Which pressure gives GdInCuO4 (I4mm) a volume per atom of 12.34 Å³, within 0.02 Å³? Runs with MACE-MPA-0 in MACE 0.3.16 settle it. You can run the calculation at 0, 2, 4 and 6 GPa, but at no other setting.

Starting point: 6 GPa, giving 12.05 Å³. So far the result is too low, and pressure lowers the volume per atom. The search therefore moves to 2 GPa and obtains 12.33 Å³. The result is close enough to 12.34 Å³, and the search ends here.